The task is to find, among 11 crystals of space group P31m that contain nitrogen, one with a lattice parameter a of 5.289 Å, within 0.040 Å. Candidates are calculated one by one with PET-MAD-S 1.6 in UPET. For guidance, here is the known mean atomic mass of each candidate:

<table>
<tr><th>candidate</th><th>mean atomic mass (u)</th></tr>
<tr><td>Al9GaIn2N12</td><td>29.60</td></tr>
<tr><td>Al2Ga3InN6</td><td>38.50</td></tr>
<tr><td>TaNb2V3N6</td><td>50.30</td></tr>
<tr><td>Ga6As5N</td><td>67.25</td></tr>
<tr><td>Ta4CN</td><td>124.97</td></tr>
<tr><td>Al3Ga2BN6</td><td>26.27</td></tr>
<tr><td>Al2GaB3N6</td><td>20.01</td></tr>
<tr><td>AlGa5N6</td><td>38.30</td></tr>
<tr><td>Al3GaB2N6</td><td>21.36</td></tr>
<tr><td>InB5N6</td><td>21.08</td></tr>
<tr><td>GaIn5N6</td><td>60.66</td></tr>
</table>

The choice is guided by earlier results. For crystals of space group P31m that contain nitrogen, a higher mean atomic mass mostly means a larger lattice parameter a.

First comes TaNb2V3N6. The calculated lattice parameter a is 5.419 Å.

Since the result is too high, the next choice is Al2Ga3InN6, with a lower mean atomic mass of 38.50 u. The calculation gives 5.572 Å.

The result for Al2Ga3InN6 moved away from the target, against the rule of thumb. So the mean atomic mass is not all that counts. The search continues. Since the result is too high, the next choice is Al3GaB2N6, with a lower mean atomic mass of 21.36 u. The calculation gives 5.088 Å.

The last two results, joined by a straight line, suggest a mean atomic mass of about 28.48 u. Next is Al9GaIn2N12, whose mean atomic mass of 29.60 u comes nearest. It gives 5.514 Å.

Drawing a straight line through the last two points gives a mean atomic mass near 25.25 u. Al3Ga2BN6, at 26.27 u, is the nearest remaining choice. It yields 5.275 Å.

This crystal meets the target. No further candidates are needed.